Among 12 crystals that contain iron, you look for a mean nearest-neighbour distance of 2.057 Å, with a tolerance of 0.030 Å. The calculations run one by one in VASP with PBE.

You start from the known mean atomic masses of the candidates, listed below.

\begin{tabular}{lrr}
\hline
candidate & structure & mean atomic mass (u) \\
\hline
TaVFe2O8 & Amm2 & 39 \\
Fe3Ge & Cu3Au type & 60 \\
Mn3GaFe3Bi & P-6m2 & 76 \\
MnFe4Ni3Pt2 & P4mm & 84 \\
MnFeCo3Ni3 & P-4m2 & 58 \\
Fe3HgC & Pm-3m & 76 \\
InFe3O6 & R3 & 38 \\
CrFeBSb & Pmn2\_1 & 60 \\
Al2FeCo & Pmc2\_1 & 42 \\
Fe4N & Pm-3m & 47 \\
MgFeO3 & R-3 & 26 \\
Fe6Co5Ni & Cmmm & 57 \\
\hline
\end{tabular}

Earlier results for crystals that contain iron show that a higher mean atomic mass mostly goes with a larger mean nearest-neighbour distance. We use this to choose the next candidate. You start with MgFeO3, which gives 1.919 Å. Since the value falls short of the target, InFe3O6 comes next, with a higher mean atomic mass of 38 u. It gives 1.960 Å. The value is too low. Next is Fe4N, whose mean atomic mass of 47 u is higher, and the result is 2.053 Å. That matches the target of 2.057 Å, and the search ends after three runs.